### Si13Ge (R3m): strain along [1-100] under uniaxial stress required for a target mean nearest-neighbour distance

For Si13Ge (R3m), the aim is a mean nearest-neighbour distance of 2.353 Å, within 0.001 Å, by adjusting the strain along [1-100] under uniaxial stress. Each run is calculated with PBE in VASP. Calculations are available only at -3, -2, -1 and 0 %.

The initial run at 0 % yields 2.370 Å.

It is known that stretching a crystal usually moves its atoms apart. As the current value is too high, the next run uses -2 % and gives 2.353 Å. The search thus ends after two runs, the target of 2.353 Å being met within the tolerance.